A series of PBEsol calculations with GPAW 26.7.0 was used to identify the biaxial strain in the (100) plane at which the density of RuWO4 (Cmmm) comes to 9.268 g/cm³, within 0.020 g/cm³. Calculations are available only at the following settings: -2.25, -1.5, -0.75 and 0 %.

The search started at 0 % with a result of 9.031 g/cm³.

It is known that stretching a crystal usually lowers its density. As the value so far was too low, the search moved to -1.5 %, where the result was 9.258 g/cm³. With the target of 9.268 g/cm³ reproduced within the tolerance, the search is complete.